We require the biaxial strain in the (001) plane that brings the density of NiO (rock salt) to 7.106 g/cm³ (tolerance 0.010 g/cm³). Runs were made with VASP at the PBEsol level. Runs are limited to -2, -1, 0, +1 and +2 %, and no intermediate settings are available.

At 0 % the result is 7.143 g/cm³. The value so far is too high. Since stretching a crystal usually lowers its density, the next setting is +2 %, on the side this indicates. It gives 7.006 g/cm³. A straight line through the last two runs reaches the target at about +0.5 %. The nearest available setting is +1 %, which gives 7.078 g/cm³. No setting meets the tolerance. The target of 7.106 g/cm³ lies between the results for 0 % and +1 %, which are neighbouring settings, but neither is close enough. The nearer is +1 %, at 7.078 g/cm³. A straight line between the two results reaches the target at about +0.6 %.